Searching crystals of space group Pm for a wanted minimum direct gap

The goal is a minimum direct gap of 1.39 eV, within 0.10 eV. The candidates are 13 crystals of space group Pm. We calculate them one after the other with PW91, using GPAW. Structure relaxation was a separate step. It used another method, PBEsol.

For every candidate, the mean atomic mass is known in advance. Here it is.

```
candidate,mean atomic mass (u)
Zn2Pb2Te3S,120.0
MgZn3O4,35.6
MgSn3O4,55.6
Sr2TeSeO6,47.8
GaInAsP,72.6
HfWO5,63.2
Ca2TeSeO6,38.3
Ga2InBN4,40.1
Si5GeN8,23.2
Mg4ZnCdAs4,57.5
Pb2TeSeO6,71.7
Ba2TeSeO6,57.7
AlInAsP,61.9
```

This rule holds for crystals of space group Pm in earlier results: if the mean atomic mass is higher, the minimum direct gap is mostly smaller. It guides the search.

For Mg4ZnCdAs4, the first candidate, the minimum direct gap is 0.55 eV. The result is too low. Next comes a crystal with a lower mean atomic mass. We take Ga2InBN4 (40.1 u) and get 1.36 eV. The search ends here, after two runs. This is the crystal we looked for.